Here the target is a mean nearest-neighbour distance of 1.7585 Å for Mg2SiO4 (Pnma), within 0.0007 Å, and the quantity we vary is the pressure. Calculations are done with PBEsol in VASP. Keep in mind that calculations are available only at 0, 1.5, 3, 4.5 and 6 GPa, so the answer has to be one of these settings.

The calculation at 3 GPa comes out at 1.7552 Å. So far the result is too low. Recall that pressure usually brings the atoms closer together. Following that, we try 0 GPa next and obtain 1.7627 Å. Fitting a straight line to the last two results suggests 1.7 GPa. Rounding to the nearest available setting, we run 1.5 GPa and get 1.7589 Å. This is within the tolerance, so the search stops here.